We wanted to find the strain along [0001] under uniaxial stress at which the volume per atom of LaYO3 (P3m1) came to 14.713 Å³, within 0.010 Å³, and answered this with PBEsol calculations in VASP 6.6.1. Only -0.75, 0, +0.75 and +1.5 % were open to calculation, so the answer had to be chosen from among these values.

A first run was made at +0.75 %. It gave 14.681 Å³. At this stage the value was too low. It is known that stretching a crystal usually gives it more volume. The search therefore continued with +1.5 %, and the result was 14.739 Å³. We found that the target of 14.713 Å³ fell between the results for +0.75 % and +1.5 %, which were adjacent settings. Neither was within the tolerance. The best available setting was therefore +1.5 %, with 14.739 Å³, and a straight line between the two results suggested about +1.16 %.